We search for the pressure that sets the volume per atom of Mg4HfSiO8 (C2/m) to 10.36 Å³ within 0.04 Å³. Each run uses MACE-MPA-0 in MACE. Calculations are available only at 0, 4, 8, 12 and 16 GPa.

At 8 GPa, the first calculation yields 10.50 Å³. The result to date is too high. The next step follows from the fact that pressure lowers the volume per atom. Setting 12 GPa gives 10.28 Å³. The search ends without a setting inside the tolerance. The target, 10.36 Å³, falls between the results of the neighbours 8 GPa and 12 GPa. Of these, 12 GPa is closer, at 10.28 Å³. A linear estimate places the target at about 10.5 GPa.